Using MACE-MPA-0 in MACE, we look for the share of V replaced by Ni that brings the volume per atom of ScV4N5 (P4/mmm) to 14.915 Å³, within 0.070 Å³. You may choose only among 0, 25, 50, 75 and 100 %, since no other settings can be run.

The search begins with a run at 100 %, which gives 13.872 Å³. The first run used a setting at one end of the range, and its value came out too low. Only settings on one side remain, so the next run uses 75 %. It gives 14.021 Å³. The value moved toward the target, though not far enough. So we continue to 25 %, which gives 14.933 Å³. This meets the tolerance, and the search finishes. For exactly 14.915 Å³, interpolation between the runs gives a setting of about 26.0 %.